### Finding the biaxial strain in the (0001) plane that gives Ga2CuSiN4 (P-6m2) a chosen mean nearest-neighbour distance

We look for the biaxial strain in the (0001) plane at which Ga2CuSiN4 (P-6m2) has a mean nearest-neighbour distance of 1.902 Å, within 0.001 Å, using PBEsol in VASP. We can run the calculations at 0, +0.75, +1.5 and +2.25 %, and at no other settings.

The search begins with a run at +1.5 %, which gives 1.910 Å. Our value is too high. It is known that stretching a crystal usually moves its atoms apart. Following that, we try 0 % and obtain 1.889 Å. A linear estimate from the last two runs puts the target near +0.93 %. We run at +0.75 %, the closest setting available, and get 1.902 Å. That is close enough to the target of 1.902 Å, and the search stops.